**Finding the share of Zn replaced by Cd at which Mg4Zn3O7 (C2/m) reaches a given volume per atom**

We searched for the share of Zn replaced by Cd that brings the volume per atom of Mg4Zn3O7 (C2/m) to 9.9 Å³ within 0.1 Å³, using SevenNet-l3i5 in SevenNet. The possible settings are 0, 33.3, 66.7 and 100 %, and no others.

Starting at 66.7 %, we obtain 11.0 Å³. Since the value is too high and one run leaves the direction open, we test 100 % and get 11.5 Å³.

The step went astray. At 33.3 %, on the other side, the result is 10.5 Å³. Still short of the target after the last step, we go further to 0 %, which yields 9.9 Å³. The target, 9.9 Å³, is met within tolerance, and the search ends.